The task is to find, among 10 crystals of four elements, a crystal whose net spin moment per atom is 2.142 μB within 0.070 μB. Each candidate is calculated in turn with LDA, using FLEUR. All geometries were taken from earlier relaxations with PBEsol. Earlier calculations have provided the density of states near the Fermi level for every candidate. These are collected in the following table.

```
candidate   structure  DOS within 0.2 eV of the Fermi level (states/eV per atom)
MnFeCoPd         Pmmm                                                      1.046
TbNi2B2C       I4/mmm                                                      1.845
ZrHfV2N4       P4/mmm                                                      0.748
MnFe3CoPd3      P-4m2                                                      0.866
Al4CoNiPt2       I4mm                                                      0.509
MnFe2CoGe2       P3m1                                                      0.651
MnCoNiPt         Pmmm                                                      1.205
Hf2VMn4W         R-3m                                                      0.652
FeCoNiPt         Pmmm                                                      0.792
MnCoNi2B4          Pm                                                      0.456
```

For crystals of four elements, earlier results indicate that the net spin moment per atom is mostly larger where the density of states near the Fermi level is higher. We let this steer the search.

1. We begin with MnFe3CoPd3, and its net spin moment per atom is found to be 1.777 μB.
2. To bring the value up, we move to MnFeCoPd, whose density of states near the Fermi level of 1.046 states/eV per atom is higher. Its result is 2.099 μB.

This is the crystal we were looking for, so the search ends here.